To find which of 15 crystals of space group Pm that contain oxygen reaches a density of 2.398 g/cm³ (within 0.200 g/cm³), I ran PBEsol in Quantum ESPRESSO on one candidate after another.

Here are the candidates with their known mean atomic mass:

```
candidate,mean atomic mass (u)
TaNbO5,50.55
ZrHfNbGeO8,46.94
CdGeH2O4,31.38
Ti2NbWO8,41.71
Mg2Cd3Hg3O8,69.73
K2TaNbO6,44.80
CsRb3As4O8,51.06
ZrHfSiGeO8,41.54
KAuH2O2,45.01
ZrHfNb2O8,48.63
Al3GaO6,24.67
Na2TeH2O,31.93
Hf2SiGeO8,48.81
ZrTiSi2O8,26.94
KNbO3,36.00
```

In earlier results for crystals of space group Pm that contain oxygen, the ones with a higher mean atomic mass mostly had a higher density, which is what I used here.

The first candidate is ZrHfNbGeO8, and its density comes out as 6.933 g/cm³. With the value too high, the next candidate is ZrTiSi2O8, with a lower mean atomic mass (26.94 u). It yields 2.382 g/cm³. This is the one, and the search ends here.